**Which of the crystals of space group I4/mmm that contain nickel has the required degree of spin polarisation near the Fermi level?**

Here we search 9 crystals of space group I4/mmm that contain nickel for a degree of spin polarisation near the Fermi level of 15.02 %, allowing 2.00 % either way. Every calculation is a PW91 run in FLEUR, made for one candidate before moving on. It should be borne in mind that the atomic positions and cell shapes come from a prior relaxation with PBEsol.

For every candidate the mean atomic mass is known beforehand, as listed here.

```
candidate  mean atomic mass (u)
Fe4Ni3Pt                  74.32
FeNi3                     57.98
Fe2Ni                     56.79
Ni3Cu                     59.91
CrNi3                     57.02
Co2NiCu                   60.03
Fe2CoNi                   57.33
Fe4CoNi3                  57.30
InCo2Ni                   72.84
```

Earlier results for crystals of space group I4/mmm that contain nickel show that those with a higher mean atomic mass mostly have a higher degree of spin polarisation near the Fermi level. We use this to guide the choice. Starting with Co2NiCu, the calculation gives 71.43 %. Too high, so a lower mean atomic mass is wanted. We take CrNi3 (57.02 u), which yields 36.90 %. The result is above the target. The next candidate should have a lower mean atomic mass, and Fe2Ni, at 56.79 u, gives 13.75 %. This is the crystal that meets the target of 15.02 %, and we stop after three runs.